Wanted is the share of Ta replaced by Nb at which the density of TaRuSb (half-Heusler) comes to 9.70 g/cm³, give or take 0.10 g/cm³. The answer comes from calculations with PBEsol in ABINIT. Results can be obtained at 0, 25, 50, 75 and 100 % only.

The first run is at 25 % and gives 11.03 g/cm³. The value is above the target. With one point the direction is unknown. A second run at 75 % gives 9.75 g/cm³. This matches the target of 9.70 g/cm³ within the tolerance. The search stops here.